Search over biaxial strain in the (0001) plane for a chosen minimum direct gap of MgCdTeS (P3m1)

The minimum direct gap of MgCdTeS (P3m1) was to be brought to 1.33 eV, within 0.01 eV, by choosing the biaxial strain in the (0001) plane. Each run used HSE06@PBE in GPAW 26.7.0. The geometries came from an earlier relaxation with PBEsol. Runs were possible only at -3.6, -2.4, -1.2 and 0 %.

Run 1 was made at 0 % and gave 1.39 eV. The search opened at an extreme setting. The value there exceeded the target, so the next run moved inward to -1.2 %, which yielded 1.37 eV. The last two results, joined by a straight line, pointed to about -3.6 %. The nearest setting was -3.6 %, which gave 1.27 eV. From a straight line through the last two points, the target lay at about -2.2 %. A run at the nearest available setting, -2.4 %, returned 1.32 eV. This met the target: at -2.4 % the result was 1.32 eV, after four runs.

The table below records every run from this study in the order it was carried out.

| strain (%) | minimum direct gap (eV) |
|---|---|
| 0 | 1.39 |
| -1.2 | 1.37 |
| -3.6 | 1.27 |
| -2.4 | 1.32 |